### Searching crystals of space group Cmce for a given formation energy

Target: a formation energy of -2.16 eV/atom, give or take 0.07 eV/atom. Candidates: 11 crystals of space group Cmce. Method: PBE+U in VASP, one crystal per run.

Known volumes per atom of the candidates, from earlier calculations:

| candidate | volume per atom (Å³) |
|---|---|
| Gd2Mn2Al | 21.39 |
| Ca4Cr2O7 | 12.96 |
| Ba4Cr2O7 | 16.84 |
| Ti2Mn2FeO8 | 11.96 |
| CsRbMnO3 | 22.01 |
| CsCaMnO3 | 17.33 |
| Ca4Mn2O7 | 12.92 |
| CsRbCrO3 | 21.49 |
| Gd3AlP3 | 22.27 |
| Mg4V2O7 | 10.71 |
| Sr4Cr2O7 | 14.80 |

Among crystals of space group Cmce, a larger volume per atom has mostly gone with a higher formation energy in earlier results, so the search uses that.

The first run, for Ti2Mn2FeO8, gives -2.58 eV/atom. The result is below the target, so we move to a larger volume per atom. Sr4Cr2O7 has 14.80 Å³ and gives -2.79 eV/atom. The result for Sr4Cr2O7 moved away from the target, against the rule of thumb. So the volume per atom is not all that counts. The search goes on. Since that is too low, we pick a crystal with a larger volume per atom, namely CsCaMnO3 at 17.33 Å³. It gives -2.18 eV/atom. That fits, so the search stops with this crystal after three runs.